## Share of Sb replaced by P required for a target volume per atom in ScSb (rock salt)

Target: a volume per atom of 22.96 Å³ for ScSb (rock salt), to within 0.30 Å³. Variable: share of Sb replaced by P. Calculations: PBEsol, Quantum ESPRESSO. Calculations are available only at 0, 25, 50, 75 and 100 %.

At 75 %, the calculation yields 19.74 Å³.

The value falls short of the target. One run does not show which way to go, so the next is at 25 %, giving 22.92 Å³. This meets the target within the tolerance. No further runs were made.